This memo sets out a search among 13 crystals of two elements for a refractive index of 3.001 within 0.060, calculating one candidate at a time with PBE+D3(BJ) in VASP 6.6.1. Previous calculations provide the band gap for each candidate, as follows.

| candidate | structure | band gap (eV) |
|---|---|---|
| TiCl4 | P2/c | 2.398 |
| BSb | zinc blende | 0.724 |
| SnO2 | CdI2 type | 1.785 |
| BeBr2 | Ibam | 5.337 |
| CsH | CsCl type | 2.688 |
| BiI3 | R-3 | 2.358 |
| BP | zinc blende | 1.203 |
| GaP | zinc blende | 1.593 |
| CsCl | rock salt | 4.951 |
| CaI2 | P6_3mc | 3.414 |
| MoO3 | Ama2 | 2.181 |
| SeS2 | C2 | 1.408 |
| GaS | P-6m2 | 1.538 |

Among crystals of two elements, a larger band gap has generally gone with a lower refractive index in earlier results, and the search is steered accordingly.

First candidate: BSb, giving a refractive index of 3.345. The value exceeds the target. We therefore moved to GaS, whose band gap is larger at 1.538 eV, and obtained 2.567. From the last two results, a linear estimate puts the target at a band gap of roughly 1.084 eV. Among those left, BP is nearest with 1.203 eV. It yielded 3.030. BP meets the target with 3.030, after three runs.